For HfSeS (P-3m1), the question was at which number of layers its band gap would equal 0.446 eV, within 0.008 eV. It was answered with LDA calculations run in GPAW. The structures used here had first been relaxed with PBE+D3(BJ). Runs were possible only at 1, 2, 3 and 4 layers.

The search began at 2 layers, which gave 0.510 eV. The value was above the target. With only one run the direction was unknown, so a second run followed at 3 layers, giving 0.467 eV. The last step went the right way but not far enough, so the next run was at 4 layers, further on. It gave 0.444 eV. Since this lay within the tolerance, the search was complete.

The table below lists all runs described above, in the order in which they were made.

\begin{tabular}{lr}
\hline
layers & band gap (eV) \\
\hline
2 & 0.510 \\
3 & 0.467 \\
4 & 0.444 \\
\hline
\end{tabular}